For B2PN (P3m1), we look for the strain along [1-100] under uniaxial stress that brings the minimum direct gap to 1.589 eV, within 0.020 eV. Each run uses HSE06@PBE in GPAW. We don't relax the structures in these runs. That step uses PBEsol, a different method, and happens first. Here the calculations cover 0, +0.8, +1.6 and +2.4 % and no other settings.

We begin with 0 %, which gives 1.827 eV. Starting at an end of the range, we get a value that is too high. That leaves one direction to search in. +1.6 % comes next and gives 1.647 eV. The linear estimate from the last two runs puts the target at about +2.12 %. So we go to +2.4 %, the nearest setting we have, which gives 1.526 eV. The target of 1.589 eV falls between the results for +1.6 % and +2.4 %, two neighbouring settings, but neither result lands within the tolerance. The closer one is +1.6 %, at 1.647 eV. If we draw a straight line between the two results, it reaches 1.589 eV at about +1.98 %.